Finding the pressure that gives PdPtTe2 (P-3m1) a chosen Fermi velocity

The target is a Fermi velocity of 5.790 ×10⁵ m/s for PdPtTe2 (P-3m1), within 0.005 ×10⁵ m/s, and the variable to adjust is the pressure. Each run was a calculation with PBE in GPAW 26.7.0. Before these calculations, the structures were relaxed using a different method, PBEsol. The calculations were limited to the settings 0, 1, 2, 3 and 4 GPa. Any answer therefore refers to one of these values rather than to a point in between.

At 0 GPa, the first calculation gives 5.736 ×10⁵ m/s. The first run used the setting at one end of the available range, and the value it gave was too low. This meant that only the settings on one side of it were left to try, so the next run used 2 GPa, which gave 5.789 ×10⁵ m/s. Since this is within the tolerance, the search stopped at this point, having taken two runs.